The following question is considered: which of 11 crystals of four elements has a minimum optical phonon frequency of 49 cm⁻¹, within 7 cm⁻¹? The minimum optical phonon frequency is obtained with PBEsol in VASP, one candidate after another.

Values of the bulk modulus are available from earlier calculations for all candidates and are summarised in the following table.

```
candidate    structure  bulk modulus (GPa)
Na2MgZnAs2       P-4m2               39.13
Ba2SrSO6         Fm-3m              126.26
Ca3Ag3Bi2P         P-6               60.40
LaNi2B2C        I4/mmm              181.20
Mg2TiSnO6           R3              159.94
MnCoOsSi         F-43m              274.68
AlGa2In2Sb5        R3m               47.51
LiAgGeN2         P-4m2              113.93
YSc2InN4          C2/m              190.02
MnCoRhGe         F-43m              218.96
Zn2Cd2Te3Se         C2               48.53
```

The choice is guided by a trend seen in earlier results for crystals of four elements: among them, a higher bulk modulus mostly goes with a higher minimum optical phonon frequency.

The first candidate is AlGa2In2Sb5, for which a minimum optical phonon frequency of 26 cm⁻¹ is obtained. This result is too low, so a crystal with a higher bulk modulus is taken next: Ca3Ag3Bi2P, with a bulk modulus of 60.40 GPa. It gives 51 cm⁻¹. This crystal meets the target of 49 cm⁻¹ within the tolerance and is thus the one that was sought. The search required two runs.